Using PET-MAD-S 1.6 in UPET 0.3.1, we look for the share of P replaced by Sb at which GaIn3P4 (P-43m) has a volume per atom of 26.19 Å³, give or take 0.50 Å³. Only the settings 0, 25, 50, 75 and 100 % can be used for runs.

The first run, at 100 %, gives 33.42 Å³. With the first result too high and the first setting already at the edge of the range, there is only one direction left to search. Running 50 % next gives 28.57 Å³. From a straight line through the last two points, the target should lie near 25 %. The nearest setting we can use is 25 %, and it gives 26.37 Å³. Since this is close enough to 26.19 Å³, within the tolerance, no further runs are needed. The search took three runs in total.